**Finding the biaxial strain in the (110) plane that gives TlCuSe2 (I-42d) the wanted mean nearest-neighbour distance**

This section looks for the biaxial strain in the (110) plane that brings the mean nearest-neighbour distance of TlCuSe2 (I-42d) to 2.4487 Å within 0.0010 Å. Each run is a PET-OMAD-S calculation in UPET 0.3.1. Runs can only be done at the following settings: -2.25, -1.5, -0.75 and 0 %.

The first setting is 0 %, which gives 2.4634 Å.

A value that is too high has to be corrected, and because stretching a crystal usually moves its atoms apart, the correction means going to -1.5 %. That run gives 2.4487 Å. That falls within the tolerance, so the search is finished.